## Searching crystals that contain aluminium for a target transverse speed of sound

Search over 11 crystals that contain aluminium for a transverse speed of sound of 3.653 km/s within 0.050 km/s. Method: LDA in GPAW 26.7.0, one candidate per run.

Each candidate's volume per atom, taken from earlier calculations, is listed below.

```
candidate   structure  volume per atom (Å³)
Al3Co      Cu3Au type                  13.0
Al3SbP2          P3m1                  22.6
AlGaSbP          Pmm2                  23.8
AlGa2InS6          R3                  18.3
AlFe2Sn       Heusler                  12.6
Al4AsP3         P-43m                  20.6
Al2CuIr        P4/mmm                  12.9
Al4Co3Os        Im-3m                  11.7
SrAlGeH          P3m1                  18.2
InAlSb2         P-4m2                  30.6
TiAl2B6          R-3m                   8.2
```

Among crystals that contain aluminium, a larger volume per atom has mostly gone with a lower transverse speed of sound in earlier results, and the choice follows this.

The first run, for Al2CuIr, gives 2.915 km/s.

Too low. Next is TiAl2B6, whose volume per atom is smaller (8.2 Å³). Result: 6.418 km/s.

A straight line through the last two results puts the target at a volume per atom of about 11.9 Å³. Nearest among those left is Al4Co3Os (11.7 Å³), which gives 4.033 km/s.

By a straight line through the last two results, the target lies at a volume per atom of about 12.3 Å³, so AlFe2Sn (12.6 Å³) is next: 3.486 km/s.

The search closes without a find. Between 11.7 Å³ and 12.6 Å³, where the results and the guiding rule put the volume per atom of the wanted crystal, there is no untried candidate. Of all results, the one for AlFe2Sn came closest, at 3.486 km/s.